**Screening crystals of three elements for a specified maximum zone-centre phonon frequency without LO shift**

Out of 9 crystals of three elements, the search looks for one with a maximum zone-centre phonon frequency without LO shift of 767.7 cm⁻¹ ± 20.0 cm⁻¹. Each candidate is calculated in turn with PBEsol in VASP 6.6.1. The mean atomic mass of each candidate is already known and is listed below.

| candidate | mean atomic mass (u) |
|---|---|
| BaClF (P4/nmm) | 63.9 |
| TiTaGe2 (Amm2) | 93.5 |
| FeNiSe2 (P-3m1) | 68.1 |
| ZrSi3O8 (Cmmm) | 25.3 |
| NbSiC (P4/nmm) | 44.3 |
| MgNi2Sb (Heusler) | 65.9 |
| LuYO3 (P2_1/m) | 62.4 |
| InCu2Sb (P-6m2) | 90.9 |
| Al2BAs3 (P3m1) | 48.3 |

In earlier results for crystals of three elements, the maximum zone-centre phonon frequency without LO shift was mostly lower when the mean atomic mass was higher. This tendency is used to select among the candidates. InCu2Sb is taken first. Its maximum zone-centre phonon frequency without LO shift comes out as 232.9 cm⁻¹. Too low, so the search moves to a lower mean atomic mass. NbSiC, with 44.3 u, gives 694.7 cm⁻¹. Since the result is below target, ZrSi3O8 is chosen for its lower mean atomic mass of 25.3 u. It gives 902.0 cm⁻¹. The search closes here without a result. According to the results collected and the rule used to guide the search, a crystal meeting the aim would have a mean atomic mass from 25.3 u to 44.3 u, and no untried candidate lies in this range. The closest approach, 694.7 cm⁻¹, belongs to NbSiC.